Identifying a crystal with the required mean nearest-neighbour distance from among crystals of two elements

The task is to find which of 14 crystals of two elements has a mean nearest-neighbour distance of 2.4978 Å, to within 0.0400 Å. The mean nearest-neighbour distance is calculated for one candidate at a time with AM05 in VASP 6.6.1.

The mean atomic mass of each candidate is already known and is listed below.

| candidate | structure | mean atomic mass (u) |
|---|---|---|
| AlCu3 | Fm-3m | 54.41 |
| V2Sn | I4/mmm | 73.53 |
| MnN | zinc blende | 34.47 |
| NbN | rock salt | 53.46 |
| TlBr | rock salt | 142.14 |
| ZrN | rock salt | 52.62 |
| AlPd7 | Fm-3m | 96.49 |
| TaAl2 | P6_222 | 78.30 |
| NaI | rock salt | 74.95 |
| TiMo3 | Pm-3n | 83.93 |
| Cu3Au | P-6m2 | 96.90 |
| ScTe | NiAs type | 86.28 |
| SnS | Pnma | 75.38 |
| ZrNi3 | Cu3Au type | 66.83 |

Earlier results for crystals of two elements show that those with a higher mean atomic mass mostly have a larger mean nearest-neighbour distance. This guides the choice of candidates.

1. First candidate: ZrNi3, giving a mean nearest-neighbour distance of 2.6115 Å.
2. Being too high, this points towards a lower mean atomic mass. The candidate AlCu3, with a mean atomic mass of 54.41 u, gives 2.4986 Å.

The result lies within tolerance of the target of 2.4978 Å, so the search closes with this crystal.